The strain along [100] under uniaxial stress is to be found at which In2Cd3GeO8 (Cm) has an effective hole mass of 3.895 mₑ, within 0.020 mₑ. Calculations are done with LDA in VASP. Runs can be performed at the following settings only: -3, -2, -1 and 0 %.

At 0 %, the first result is 3.639 mₑ. The result from the first run, made at one end of the settings, is too low. The search is thus confined to one side, and -2 % follows. The value obtained is 3.895 mₑ. The target of 3.895 mₑ is met within the tolerance. The search is complete after two runs.